Setting the density of Li2SiPb (P6_3/mmc) by pressure

Target: a density of 4.80 g/cm³, within 0.01 g/cm³, for Li2SiPb (P6_3/mmc). Setting varied: pressure. Method: PW91 in SIESTA. No setting other than 0, 0.5, 1 and 2 GPa can be run.

Starting at 0 GPa, the value is 4.52 g/cm³. The current value is too low, and pressure raises the density. This points to 0.5 GPa as the next setting. It gives 4.59 g/cm³. A straight line through the last two runs reaches the target at about 2.00 GPa. The nearest available setting, 2 GPa, gives 4.80 g/cm³. The value falls within the tolerance, and no further runs are needed.